The task is to find, among 14 films with (11-20) faces, one with a surface energy of 0.212 J/m² within 0.050 J/m². Candidates are calculated one by one with HSE06 in the unnamed plane-wave code. Earlier calculations give the mean nearest-neighbour distance of each candidate:

```
candidate           crystal structure    film  mean nearest-neighbour distance (Å)
La2MgMnO6(11-20)                  R-3   8.2 Å                                 1.97
MgTiO3(11-20)                     R3c   7.6 Å                                 1.86
BaNiF6(11-20)                    R-3m   3.7 Å                                 1.89
Zn2Cd3Te3S2(11-20)                R3m   4.3 Å                                 2.50
ZnAlPS(11-20)                     R3m  13.4 Å                                 2.31
ZnInAsSe(11-20)                   R3m  12.5 Å                                 2.49
Mg2CdHgTe4(11-20)                P3m1   9.2 Å                                 2.76
In2O3(11-20)                     R-3c  11.0 Å                                 2.09
In2S3(11-20)                     R-3c   6.6 Å                                 2.49
CuScO2(11-20)                    R-3m   8.0 Å                                 1.88
SnPb3O6(11-20)                    R-3   5.9 Å                                 2.07
In4AsP3(11-20)                   P3m1   8.4 Å                                 2.53
MgZn2P2(11-20)                  P-3m1   5.9 Å                                 2.45
CdSnO3(11-20)                     R3c  11.1 Å                                 2.05
```

For films with (11-20) faces, earlier results link a larger mean nearest-neighbour distance to a lower surface energy in most cases. The choice of the next candidate follows this trend.

The search starts with La2MgMnO6(11-20), which gives 1.196 J/m².

This is too high, so the next candidate has a larger mean nearest-neighbour distance: In4AsP3(11-20), at 2.53 Å. It gives 0.549 J/m².

Since the value lies above the target, Mg2CdHgTe4(11-20) is chosen next for its larger mean nearest-neighbour distance of 2.76 Å. It yields 0.223 J/m².

This crystal meets the target of 0.212 J/m² within the tolerance and is the one that was looked for.